Log: screening crystals that contain cadmium by effective hole mass

Using LDA in CP2K, I compute the effective hole mass of one candidate after another among 8 crystals that contain cadmium until one is at 0.248 mₑ to within 0.020 mₑ.

Here is the minimum direct gap of each candidate, as known from earlier work:

```
candidate           minimum direct gap (eV)
ZnCdTe2 (R3m)                           0.8
ZnCd5SeS5 (P2)                          0.9
ZnCd2Te2Se (Imm2)                       0.5
MgAlGa3CdS8 (R3m)                       1.5
ZnCdSn2O4 (Imm2)                        1.0
MgCd2HgSe4 (I-42m)                      0.5
Cd5HgS6 (P3m1)                          0.5
CdHgI4 (P-4m2)                          1.4
```

Earlier results for crystals that contain cadmium show that those with a larger minimum direct gap mostly have a larger effective hole mass. I use this to choose the next candidate.

First run: Cd5HgS6, with an effective hole mass of 0.219 mₑ.

That falls short, so I went to a larger minimum direct gap with ZnCdTe2 (0.8 eV): 0.161 mₑ.

I expected ZnCdTe2 to come closer, but it moved away. The minimum direct gap does not tell the whole story. To bring the value up I chose ZnCdSn2O4, whose minimum direct gap of 1.0 eV is larger. Its result is 0.557 mₑ.

The last two results point, along a straight line, to a minimum direct gap near 0.8 eV. I ran ZnCd5SeS5, whose minimum direct gap is 0.9 eV, and got 0.251 mₑ.

Good enough: this crystal meets the target, and it took four runs.